# Choice of a crystal with a prescribed formation energy from crystals of three elements

I searched 9 crystals of three elements for a formation energy of -0.23 eV/atom within 0.05 eV/atom. The formation energy of each candidate was computed individually with PBE in VASP.

The table below lists the mean nearest-neighbour distance of each candidate, taken from earlier calculations.

```
candidate          mean nearest-neighbour distance (Å)
YAl2N3 (Immm)                                   2.0798
Fe4Ni3Pt (C2/m)                                 2.5081
CrNiTe2 (R3m)                                   2.5402
CuRhO2 (R-3m)                                   1.9056
NaAg4Sb2 (R-3m)                                 2.9110
HfGa2Co2 (I4/mmm)                               2.4466
Na6CO (P-6m2)                                   2.5423
InNi4Ge (P-6m2)                                 2.4446
Mg3GeO4 (Cmmm)                                  2.1554
```

For crystals of three elements, earlier results indicate that the formation energy is mostly higher where the mean nearest-neighbour distance is larger. I chose the candidates accordingly.

I began with Fe4Ni3Pt, which gave -0.11 eV/atom.

This is too high, so I turned to a crystal with a smaller mean nearest-neighbour distance: HfGa2Co2, whose mean nearest-neighbour distance is 2.4466 Å. It gave -0.25 eV/atom.

Its value matches the target of -0.23 eV/atom within the tolerance, so this is the crystal I was looking for.